This search determined the pressure at which the lattice parameter c of InAlN2 (R3m) equalled 16.35 Å within 0.01 Å, using PBEsol in VASP. The runs were restricted to the following settings: 0, 1.5, 3 and 6 GPa.

A first calculation at 0 GPa yielded 16.39 Å. The value so far was too high. Since pressure usually shortens the lattice parameters, the next run used 3 GPa, which gave 16.31 Å. A straight line through the last two runs reached the target at about 1.5 GPa. The nearest available setting, 1.5 GPa, gave 16.35 Å. At 1.5 GPa the value of 16.35 Å met the target, and the search ended after three runs.